## Choosing the share of W replaced by Mo at which W3Si5Ge (Cm) attains a required mean nearest-neighbour distance

For W3Si5Ge (Cm), which share of W replaced by Mo gives a mean nearest-neighbour distance of 2.5979 Å, within 0.0004 Å? We answer this with calculations in VASP, using PBEsol. The choice of settings is limited to 0, 33.3, 66.7 and 100 %, and no further values can be calculated.

The first run, at 100 %, gives 2.5921 Å.

With the first run already at an end of the range and its value too low, there was just one direction left to go. Moving that way to 66.7 % gave 2.5957 Å.

A linear estimate from the last two runs puts the target at roughly 46 %. We therefore run at 33.3 %, the closest available setting, and obtain 2.5981 Å.

Since this is close enough to 2.5979 Å, the search ends at this point.